We determine the share of Ge replaced by In for which the maximum gap near the Fermi level of Ge4S3O (Pm) equals 0.46 eV within 0.02 eV, and we do so by running rev-vdW-DF2 calculations in Quantum ESPRESSO. Only the settings 0, 6.25, 12.5 and 25 % are open to us for calculations.

We begin with a run at 0 %, which gives 0.96 eV. I start at one end of the range, and the result is too high. This leaves settings on one side only. With 12.5 %, the value becomes 0.88 eV. The last step goes in the right direction but not far enough, so we move on to 25 %. This gives 0.46 eV. The search stops here, with three runs in total, because this value matches 0.46 eV closely enough.